The aim is to find the biaxial strain in the (001) plane at which PbO (P4/nmm) has a volume per atom of 19.80 Å³, to within 0.01 Å³. I use PET-OMat-S+D3(BJ) in UPET 0.3.1. I can run calculations only at the following settings: -1.5, -1, -0.5 and 0 %.

Run one, at 0 %: 20.09 Å³.

My current result is too high, and stretching a crystal usually gives it more volume. I therefore chose −1 % and obtained 19.91 Å³.

Drawing a straight line through the last two results puts the target near −1.61 %. At −1.5 %, the nearest setting, I obtain 19.80 Å³.

That is within the tolerance, so the search ends here.

I summarise all of these runs in the following table, in the order made.

| strain (%) | volume per atom (Å³) |
|---|---|
| 0 | 20.09 |
| −1 | 19.91 |
| −1.5 | 19.80 |